### Adjusting biaxial strain in the (0001) plane to reach a chosen volume per atom in Ru2B3 (P6_3/mmc)

Goal: a volume per atom of 9.16 Å³ (tolerance 0.01 Å³) for Ru2B3 (P6_3/mmc), by adjusting the biaxial strain in the (0001) plane. Method: PBEsol in the unnamed code. Only the settings -1, -0.5, 0, +0.5 and +1 % are open to me for calculations.

I began with a run at +0.5 %, which gave 9.30 Å³. At this point the result is too high. I know that stretching a crystal usually gives it more volume, so the next setting to try is -0.5 %. It gave 9.16 Å³. The result lies within the tolerance of the target, so no further runs are needed.